### Determination of the biaxial strain in the (001) plane that gives HfPtSi2 (Pmn2_1) a specified density

For HfPtSi2 (Pmn2_1), the biaxial strain in the (001) plane is sought at which the density equals 11.55 g/cm³ within a tolerance of 0.02 g/cm³. The density is calculated with PBE using VASP 6.6.1. Calculations are available only at -3.6, -2.4, -1.2 and 0 %.

The first run, at 0 %, gives 11.38 g/cm³. Stretching a crystal usually lowers its density, as is known. As the value so far is too low, the search continues with -1.2 %, which produces 11.51 g/cm³. The result approached the target without reaching it, so the search continues in the same direction. At -2.4 % the value is 11.61 g/cm³. Between the neighbouring settings -2.4 % and -1.2 % the result passes through 11.55 g/cm³, but neither setting gives a value within the tolerance. The closest result, 11.51 g/cm³, belongs to -1.2 %. A linear estimate places the target at about -1.7 %.